# Volume per atom among crystals with the half-Heusler structure that contain silicon

The search looked for a volume per atom of 18.451 Å³, within 0.200 Å³, among 11 crystals with the half-Heusler structure that contain silicon. Each candidate was calculated in turn in GPAW at the r2SCAN level. The mean atomic mass was already known for each candidate and is listed below.

```
candidate  mean atomic mass (u)
ZrPtSi                      105
PdMoSi                       77
LiAlSi                       21
NiRuSi                       63
NiMoSi                       61
HfPdSi                      104
PtMoSi                      106
NiPtSi                       94
HgPtSi                      141
VPtSi                        91
CoSiGe                       53
```

Earlier results for crystals with the half-Heusler structure that contain silicon showed that those with a higher mean atomic mass mostly had a larger volume per atom, and this guided the choice of candidates.

For the first candidate, NiPtSi, the result was 14.450 Å³.

Too low. The search moved to a higher mean atomic mass and chose HgPtSi, at 141 u, which gave 19.562 Å³.

A candidate with a lower mean atomic mass was needed because the result was too high. ZrPtSi, with 105 u, gave 18.989 Å³.

Too high. The search moved to a lower mean atomic mass and chose HfPdSi, at 104 u, which gave 18.413 Å³.

The search ended here, since this was the crystal that had been sought.